**Matching the Fermi velocity of Ag3Pt (Cu3Au type) to a target through the biaxial strain in the (001) plane**

Question: which biaxial strain in the (001) plane gives Ag3Pt (Cu3Au type) a Fermi velocity of 8.53 ×10⁵ m/s, to within 0.01 ×10⁵ m/s? Runs with FLEUR at the PBEsol level settle it. Runs are available only at 0, +0.75, +1.5 and +2.25 %.

A first calculation at +2.25 % yields 8.65 ×10⁵ m/s. Since the first run was already at an end of the range and came out too high, all remaining settings lie on one side. +0.75 % is next and gives 8.44 ×10⁵ m/s. A straight line through the last two runs reaches the target near +1.39 %. The nearest available setting, +1.5 %, gives 8.53 ×10⁵ m/s. That matches 8.53 ×10⁵ m/s within tolerance, so the search stops here, after three runs.